At which biaxial strain in its plane does the mean nearest-neighbour distance of Al2GaIn3Se6 (single layer) come to 2.565 Å, within a tolerance of 0.001 Å? To answer this, a series of PBEsol calculations was run in VASP. Calculations are available only at 0, +0.75, +1.5 and +2.25 %, so the answer can be given only in terms of these settings.

The first run, at 0 %, gives 2.543 Å. The value obtained so far is too low, and since stretching a crystal usually moves its atoms apart, the next run was placed at +1.5 %, which gave 2.557 Å. A straight line through the last two runs reaches the target at about +2.36 %. The nearest available setting is +2.25 %, which gives 2.564 Å. This lies within the tolerance of the target, and the search therefore ends here.